We seek a crystal with a surface energy of 2.572 J/m², within 0.060 J/m², among 13 films that contain osmium. Each candidate is calculated in turn with PET-OMat-S, using UPET.

Previous calculations have determined the mean nearest-neighbour distance of all candidates. The table gives these results.

```
candidate	crystal structure	film	mean nearest-neighbour distance (Å)
ZrOs2(10-10)	P6_3/mmc	13.4 Å	2.68
OsSbSe(010)	P2_1/c	6.3 Å	2.49
ScOs2(10-10)	P6_3/mmc	13.4 Å	2.65
HfOs2(10-10)	P6_3/mmc	13.5 Å	2.67
RuOsB4(110)	Pmm2	9.7 Å	1.89
OsS2(001)	Pa-3	8.5 Å	2.24
Al2RhOs(110)	Heusler	12.7 Å	2.58
ThOs2Si2(100)	I4/mmm	6.3 Å	2.53
OsSe2(001)	Pa-3	11.9 Å	2.44
CoOsSb4(110)	P2/m	11.3 Å	2.53
OsSi(001)	P2_13	4.7 Å	2.43
Ba2CaOsO6(110)	Fm-3m	11.9 Å	2.15
OsSbS(001)	P2_1/c	8.7 Å	2.39
```

Earlier work on films that contain osmium links the mean nearest-neighbour distance to the surface energy. Where the mean nearest-neighbour distance is larger, the surface energy is mostly higher as well. This guides the selection.

First, OsS2(001) is examined. Its surface energy is 1.274 J/m².

The value falls short of the target, so the search moves to a larger mean nearest-neighbour distance. The next candidate, HfOs2(10-10), has 2.67 Å. It yields 2.597 J/m².

It meets the target of 2.572 J/m² within the tolerance. The search ends after two runs.